At what biaxial strain in the (010) plane does the maximum zone-centre phonon frequency without LO shift of Li2PNO2 (Cmc2_1) reach 1087.97 cm⁻¹, within 1.00 cm⁻¹? We answer this with PBEsol calculations in VASP. Pick from 0, +1, +2 and +3 %. Those are the only settings we can run.

Our first setting is +3 %. It gives 1060.24 cm⁻¹.
Since the first setting was at the end of the list and gave a value that is too low, the remaining settings all lie on one side. We take +2 %. The result is 1069.25 cm⁻¹.
Draw a straight line through the last two results. It hits the target near −0.1 %. We run at 0 %, the closest setting we have, and get 1087.53 cm⁻¹.
That falls within the tolerance. We are done after three runs.